## The volume per atom of BaZrAl2O6 (P4/mmm) as a function of pressure, with a search for a target value

For BaZrAl2O6 (P4/mmm), I want the pressure that puts the volume per atom at 9.552 Å³, within 0.040 Å³. The runs use PET-OMAD-S in UPET. The available settings are 0, 5, 10 and 20 GPa, and I have no runs between them.

The first run, at 0 GPa, gives 10.415 Å³. The value so far is too high. Since pressure lowers the volume per atom, I moved to 5 GPa, which gave 10.167 Å³.

A linear estimate from the last two runs puts the target near 17.4 GPa, so I run at 20 GPa, the closest available setting. It gives 9.579 Å³. It meets the target of 9.552 Å³ within the tolerance, so I made no further runs.